**Finding a crystal with the wanted estimated Vickers hardness among crystals of space group I-4m2 that contain arsenic**

Our target is an estimated Vickers hardness of 4.9 GPa, within 0.2 GPa, among 12 crystals of space group I-4m2 that contain arsenic. The estimated Vickers hardness is calculated one crystal at a time with r2SCAN in VASP.

Here is the volume per atom for each candidate, taken from earlier calculations.

```
candidate   volume per atom (Å³)
GaIn2As2P                  25.60
Ga2BAsP2                   17.88
Al3As2N                    17.71
Ga3SbAs2                   24.73
GaIn2AsP2                  24.66
AlIn2AsP2                  24.64
Al4GaAs3N2                 17.16
Al4GaAs3P2                 21.84
Al3SbAs2                   24.97
Al2BAsP2                   18.08
In3SbAs2                   30.68
Al3AsP2                    21.25
```

Earlier results for crystals of space group I-4m2 that contain arsenic show that those with a larger volume per atom mostly have a lower estimated Vickers hardness. We use this to guide the choice.

1. First up is Al4GaAs3N2, with an estimated Vickers hardness of 9.0 GPa.
2. The value is too high. Going to a larger volume per atom, the next candidate is Al3SbAs2 at 24.97 Å³, giving 6.1 GPa.
3. That is too high, so next we take a crystal with a larger volume per atom: GaIn2As2P, whose volume per atom is 25.60 Å³. It gives 5.4 GPa.
4. Above the target, so we choose In3SbAs2, whose volume per atom of 30.68 Å³ is larger, and obtain 3.8 GPa.

Let's close this search. Our rule and the runs so far tell us the right crystal should sit between 25.60 Å³ and 30.68 Å³ in volume per atom. There is no remaining candidate in that interval. Of everything we computed, GaIn2As2P came closest, with 5.4 GPa.